The task was to find a crystal with a mean nearest-neighbour distance of 2.07 Å, within 0.03 Å, among 13 crystals of 5 elements. Calculations used PBE in SIESTA 5.4.2, one crystal after another. The table below lists the known mean atomic mass of each candidate.

| candidate | mean atomic mass (u) |
|---|---|
| ZrHfTiWSi8 (P2) | 61 |
| BaZrHfSnO6 (Fmm2) | 62 |
| LaLu5ScAlO12 (Cm) | 64 |
| SrLi2TaNbO7 (Cmcm) | 41 |
| BaCaZrNbO6 (Cm) | 46 |
| ZnCdSiGeO6 (R3) | 37 |
| Hf2Nb3SiCN3 (Imm2) | 72 |
| Na2NiH4Se2O10 (P-1) | 22 |
| YInSiGeO7 (P1) | 38 |
| Cu2As2TeSe2S3 (Cm) | 66 |
| NaLiMgC2O6 (R3) | 16 |
| Hf2Ti3SiCN3 (Imm2) | 58 |
| SrCaZrSnO6 (P4/mmm) | 43 |

Among crystals of 5 elements, a higher mean atomic mass had mostly gone with a larger mean nearest-neighbour distance in earlier results. We used this to choose.

1. The search began with NaLiMgC2O6, which gave 1.53 Å.
2. That was too low. So a crystal with a higher mean atomic mass came next: BaCaZrNbO6, with 46 u. It gave 2.17 Å.
3. We drew a straight line through the last two results. It reached the target at a mean atomic mass of about 41 u. The closest remaining candidate was SrLi2TaNbO7 (41 u). It gave 2.05 Å.

The crystal matched the target. We stopped here.